The pressure at which the lattice parameter c of SrAl2Si2 (P-3m1) reaches 7.1665 Å, within 0.0070 Å, was determined by calculations with AM05 in SIESTA. Runs can only be carried out at the following settings: 0, 1, 2 and 3 GPa.

First, a run at 0 GPa was made, giving 7.3060 Å. It is known that pressure usually shortens the lattice parameters. With the current value too high, the search was therefore moved to 1 GPa, where 7.2588 Å was found.

The last two runs, joined by a straight line, reach the target at about 3.0 GPa. The run at 3 GPa, the nearest available setting, gave 7.1693 Å. With this result the target of 7.1665 Å is reached within the tolerance, and the search was ended after three runs.